The task is to find, among 12 films that contain bismuth, a crystal whose electron affinity is 4.145 eV to within 0.060 eV. I run PBEsol calculations in GPAW 26.7.0 for one candidate after another. The following table lists the mean nearest-neighbour distance for every candidate, as known from earlier calculations.

```
candidate,crystal structure,film,mean nearest-neighbour distance (Å)
Al3BiAs2(100),I-4m2,8.3 Å,2.498
Sr4BiSb(100),I4mm,5.0 Å,3.280
AgBi2S3Cl(010),P2_1/m,4.0 Å,2.467
AgBi2S3Br(010),P2_1/m,8.0 Å,2.555
AlBBiAs(11-20),R3m,5.9 Å,2.145
Al3BiSbAs(11-20),P3m1,8.6 Å,2.571
Ga2BiAs(11-20),R3m,4.2 Å,2.498
NbVBi2O8(100),I-4m2,11.1 Å,1.863
Al2GaBi3(010),Imm2,20.2 Å,2.740
TaBiO4(110),I4_1/amd,7.9 Å,1.933
CsBiClF5(11-20),–,"8 Å, Cl at the surface",2.198
Na2LiBi(10-10),–,"9 Å, Li at the surface",2.868
```

Earlier results for films that contain bismuth show that those with a larger mean nearest-neighbour distance mostly have a smaller electron affinity. I use this to guide my choice.

I begin the search with NbVBi2O8(100) and obtain an electron affinity of 4.769 eV. The result lies above the target. Next I take AlBBiAs(11-20), with a larger mean nearest-neighbour distance of 2.145 Å, and obtain 4.380 eV. A straight line through the last two results puts the target at a mean nearest-neighbour distance of about 2.315 Å. Of the crystals left, CsBiClF5(11-20) comes nearest, with 2.198 Å, and it gives 5.943 eV. I expected CsBiClF5(11-20) to come closer, but its result moved away from the target. The mean nearest-neighbour distance is clearly not all that counts, so I continue. Since the value is too high, I choose a crystal with a larger mean nearest-neighbour distance, namely Na2LiBi(10-10) at 2.868 Å. Its result is 3.379 eV. The linear estimate from the last two results is a mean nearest-neighbour distance of about 2.668 Å. Among the remaining crystals, Al2GaBi3(010) with 2.740 Å is nearest, and its result is 4.164 eV. That matches the target of 4.145 eV, and I stop after five runs.